Which of 10 crystals of two elements has a maximum zone-centre phonon frequency without LO shift of 282.14 cm⁻¹, within 10.00 cm⁻¹? We calculate the maximum zone-centre phonon frequency without LO shift one candidate at a time with WC in ABINIT 10.8.3.

From earlier calculations, the candidates have the following volumes per atom:

```
candidate             volume per atom (Å³)
Al2Ir (antifluorite)                 16.75
Ag2Se (Pn-3m)                        29.37
Al2Pt (antifluorite)                 17.18
SiC (wurtzite)                       10.32
PbF2 (fluorite)                      17.11
WO3 (ReO3 type)                      13.82
SrF2 (fluorite)                      15.88
CaF2 (fluorite)                      13.24
BaF2 (fluorite)                      19.44
Ag2S (Pn-3m)                         25.40
```

For crystals of two elements, earlier results link a larger volume per atom mostly to a lower maximum zone-centre phonon frequency without LO shift. This guides the selection. The calculation begins with Ag2S and yields 381.25 cm⁻¹. The result exceeds the target. Next is Ag2Se, with a larger volume per atom of 29.37 Å³, which yields 275.15 cm⁻¹. This crystal fulfils the requirement, and the search is complete after two runs.